## Adjusting the shear strain between [110] and [001] to obtain a chosen mean nearest-neighbour distance for TaNbCo6 (P4/mmm)

The aim of this part is to find the shear strain between [110] and [001] at which the mean nearest-neighbour distance of TaNbCo6 (P4/mmm) reaches 2.558 Å, to within 0.002 Å, using SevenNet-0 calculations in SevenNet. Only the settings 0, +1.8, +3.6 and +5.4 % were available for the runs.

Starting at 0 %, the calculation returns 2.572 Å.

Run one used an end setting and came out too high. That leaves settings on one side only. Next is +1.8 %, which gives 2.558 Å. This value is sufficiently close to the target, and so no further runs were needed.